**Finding the biaxial strain in the (0001) plane at which Si3N4 (P31c) reaches a chosen band gap**

For Si3N4 (P31c), the question is what biaxial strain in the (0001) plane gives a band gap of 5.0 eV, within 0.1 eV. Runs at different settings were calculated in VASP 6.6.1 with PBE. Only a fixed set of settings is available for the runs, namely -3, -1.5, 0, +1.5 and +3 %.

The first run, at 0 %, gives 4.7 eV. This is lower than the target. To see which direction helps, a second run is made at −1.5 %, with a result of 4.9 eV. This result is close enough to the target of 5.0 eV, and the search stops after two runs.